**Selecting among sheets that contain niobium by work function**

The aim was to identify which of 15 sheets that contain niobium had a work function of 5.464 eV within 0.040 eV. Candidates were calculated one after the other with PBE in Quantum ESPRESSO 7.5.

For each candidate, the mean nearest-neighbour distance had been obtained in earlier calculations. These values are shown below.

| candidate | mean nearest-neighbour distance (Å) |
|---|---|
| Nb2CO2 | 2.12 |
| NbVS4 | 2.41 |
| HfNbSe4 | 2.64 |
| NbSbSe4 | 2.64 |
| NbWSe4 | 2.58 |
| TaNbS4 | 2.48 |
| TaNbSe2O2 | 2.27 |
| TaNb2VS8 | 2.44 |
| Nb2PdSe6 | 2.55 |
| NbO2 | 2.08 |
| NbMoS4 | 2.43 |
| NbTe2 | 2.82 |
| TaNbSe2S2 | 2.51 |
| NbCoS4 | 2.33 |
| TaNbTe2Se2 | 2.68 |

Candidates were chosen according to earlier findings for sheets that contain niobium, in which a larger mean nearest-neighbour distance mostly accompanied a smaller work function. The search started with NbTe2 and obtained 4.986 eV. As the result was too low, HfNbSe4 followed, with a smaller mean nearest-neighbour distance of 2.64 Å. It gave 4.993 eV. To raise the result, we selected TaNb2VS8, whose mean nearest-neighbour distance of 2.44 Å was smaller, and obtained 5.453 eV. The result met the target of 5.464 eV within the tolerance, and this crystal was taken as the one sought.